# Finding the shear strain between [100] and [001] that gives MnFeCo3Pd3 (Pmmm) the wanted mean nearest-neighbour distance

The question is at which shear strain between [100] and [001] the mean nearest-neighbour distance of MnFeCo3Pd3 (Pmmm) reaches 2.4983 Å, within 0.0020 Å. We answer it with LDA calculations in VASP. Runs exist for 0, +1.5, +3 and +4.5 %. Those are the only settings we can pick from.

Starting at 0 %, the result is 2.5097 Å. So the opening run was at the edge of the range, and it gave too high a value. There is no room to go further out, which means every remaining candidate is on one side. We take +3 % next and get 2.4878 Å. A straight line through the last two results hits the target at roughly +1.6 %. The nearest setting to that is +1.5 %, which gives 2.4992 Å. This result is within the tolerance, which ends the search.